Runs at different values of the share of In replaced by Sc were performed with optB88-vdW in SIESTA in order to bring the band gap of GaIn3O6 (R3) to 3.71 eV, within 0.30 eV. The settings accessible to the calculations are restricted to 0, 33.3, 66.7 and 100 %.

The search is started at 0 %, which yields 1.01 eV.

A value that was too low was obtained at the extreme setting used first, so that only one side of the range was left to be searched. The calculation with 66.7 % gave 2.95 eV.

A linear estimate from the last two runs places the target at about 93 %. The calculation is therefore performed at 100 %, the closest available setting, and yields 4.22 eV.

No setting was found within the tolerance. The target, 3.71 eV, falls between the values for the neighbouring settings 66.7 % and 100 %, of which 100 % comes closest with 4.22 eV. A straight line between them gives the target at approximately 87 %.